Selecting from crystals of space group F-43m that contain nickel by their densities of states near the Fermi level

The search concerns 11 crystals of space group F-43m that contain nickel, and the goal is a density of states near the Fermi level of 1.14 states/eV per atom, within 0.02 states/eV per atom. With PBEsol in CP2K 2026.2, the candidates are calculated one at a time.

Each candidate's mean atomic mass is known beforehand and appears in the table below.

```
candidate	mean atomic mass (u)
MnNiPtGe	95
ZrNi5	64
TaAlNiAg	94
AlCoNiRu	61
LuAlNiRe	112
CeZrNi4	78
LiNiRhBi	94
MnNiRuGe	72
MnGaNiPt	95
AlNiRuW	93
MnNiAuGe	96
```

Earlier results for crystals of space group F-43m that contain nickel show that those with a higher mean atomic mass mostly have a lower density of states near the Fermi level. This trend guides the choice of candidates.

Calculated first, MnGaNiPt has a density of states near the Fermi level of 0.61 states/eV per atom.

The result lies below the target. The next candidate therefore has a lower mean atomic mass, namely ZrNi5 at 64 u, and gives 1.13 states/eV per atom.

This crystal is the one sought, and the search ends after two runs.